The task here is to pick out, from 11 crystals that contain silicon, one with an elastic constant C44 of 215.22 GPa to within 3.00 GPa. The elastic constant C44 is calculated one crystal after another, using SevenNet-0 in SevenNet 0.13.0.

The table lists the volume per atom of each candidate, known from previous calculations.

```
candidate          volume per atom (Å³)
NbSi7C8 (P3m1)                   10.927
CdSiAs2 (I-42d)                  25.026
Co2PdSi6 (I4/mmm)                13.956
MgAg2SiS4 (I-4)                  22.268
SiO2 (rutile)                     8.034
Co3Pd3Si2Ge (P-6)                12.958
TiSiC2 (P-4m2)                   11.717
WSiC2 (P6_3mc)                   11.581
CdCo2Si (P4/mmm)                 12.992
CoPdRu2Si8 (R-3m)                14.699
Pd4Si3Ge (R3)                    14.964
```

The choice leans on earlier results for crystals that contain silicon, where a larger volume per atom has mostly meant a lower elastic constant C44.

Candidate 1 is CdSiAs2, with an elastic constant C44 of 21.42 GPa. Too low. Going to a smaller volume per atom, I picked SiO2 (8.034 Å³), which gives 214.93 GPa. So SiO2 it is, with 214.93 GPa, close enough to 215.22 GPa. That took two runs.